The question was which biaxial strain in the (001) plane gave Si2N2O (Cmc2_1) a density of 2.726 g/cm³, within 0.007 g/cm³. It was answered with calculations using PBEsol in VASP 6.6.1. Only the settings 0, +1, +2 and +3 % were available for the runs.

At 0 %, the first run gave 2.773 g/cm³. The run left the value too high. As stretching a crystal usually lowers its density, the setting was moved to +2 %, and the result was 2.683 g/cm³. From the last two runs, a linear estimate placed the target near +1.0 %. The nearest available setting, +1 %, gave 2.726 g/cm³. This met the tolerance, and no further runs were needed. In total, three runs were made.